Question: which of 13 crystals that contain nickel has a mean nearest-neighbour distance of 2.43 Å, within 0.02 Å? Mean nearest-neighbour distance was calculated one candidate at a time with MACE-MPA-0 in MACE.

The table lists the candidates and their mean atomic mass, which is known in advance.

| candidate | structure | mean atomic mass (u) |
|---|---|---|
| MnNi6Pd | P4/mmm | 64.19 |
| NiCu4 | R-3m | 62.58 |
| Ni2CuO3 | I4/mmm | 38.15 |
| Mn2GaInNi4 | R-3m | 66.15 |
| HoNiSb | half-Heusler | 115.13 |
| NiSi | rock salt | 43.39 |
| Co2NiSi6 | Cmcm | 38.34 |
| Ni2Cu5 | C2/m | 62.16 |
| Al5CoNi4 | P4/m | 42.86 |
| Fe3NiN | Pm-3m | 48.05 |
| NiPdGe2 | P2_1/m | 77.59 |
| Mn2Ni3Cu3 | P-4m2 | 59.57 |
| CoNiCu3Pt | P3m1 | 83.89 |

The choice is guided by earlier results for crystals that contain nickel, where a higher mean atomic mass mostly came with a larger mean nearest-neighbour distance.

The first run, for Co2NiSi6, gives 2.32 Å. Below target, so the next candidate has a higher mean atomic mass: Fe3NiN at 48.05 u. It gives 2.03 Å. Contrary to the rule of thumb, Fe3NiN lands further from the target, so more than mean atomic mass matters. Since the value is too low, a higher mean atomic mass is needed. CoNiCu3Pt, with 83.89 u, gives 2.53 Å. From a straight-line estimate the target should lie at a mean atomic mass of about 76.72 u. Next is NiPdGe2 (77.59 u), giving 2.42 Å. This crystal meets the target within the tolerance. Total: four runs.